The aim was to identify, among 13 crystals that contain selenium, a crystal whose lattice thermal conductivity at 300 K equals 5.70 W/(m K) to within 0.50 W/(m K). Calculations at the PET-OMat-S level were run with UPET for one candidate at a time. Values of Debye temperature from earlier calculations are collected below for all candidates.

```
candidate      structure  elastic Debye temperature (K)
Cd3HgTe2Se2         P3m1                          159.4
Zn5CdSe2S4          P3m1                          292.2
In2Se2S             Imm2                          172.6
MgSe           rock salt                          382.9
Al2Se3              R-3c                          343.5
MgZnCd2Se4          Amm2                          216.6
ZnSe            wurtzite                          265.9
Ga2Se2S             Imm2                          242.4
Zn2CdSeS2          I-4m2                          276.2
ZnCd2Te2Se         I-4m2                          178.7
ZnSe         zinc blende                          270.4
MgCd3Te2Se2         P3m1                          175.1
Cd2TeSe            P-4m2                          168.5
```

In earlier results for crystals that contain selenium, candidates with a higher Debye temperature mostly showed a higher lattice thermal conductivity at 300 K as well. The search is directed accordingly.

1. For ZnSe (wurtzite), calculated first, the result was 13.90 W/(m K).
2. Since the last result was too high, a candidate with a lower Debye temperature was taken. For Cd3HgTe2Se2 (159.4 K), 1.19 W/(m K) was obtained.
3. Drawing a straight line through the previous two results pointed to a Debye temperature of about 197.2 K. Among those left, ZnCd2Te2Se (178.7 K) was closest. Its result was 5.43 W/(m K).

The target of 5.70 W/(m K) is thus met within the tolerance, and the search is concluded after three runs.